# Which biaxial strain in the (001) plane brings Cu3Ag3Sn2 (Pmm2) to the target density?

Here we search for the biaxial strain in the (001) plane at which the density of Cu3Ag3Sn2 (Pmm2) equals 9.781 g/cm³ to within 0.010 g/cm³, using PET-OMAD-S in UPET. Calculations are only available at the following settings: -2, -1, 0, +1 and +2 %.

Our first run is at 0 % and gives 9.711 g/cm³.

With the value too low at this point, the physics helps: stretching a crystal usually lowers its density. Following that, the next setting is -1 %, which gave 9.775 g/cm³. That falls within the tolerance, which finishes the search after two runs.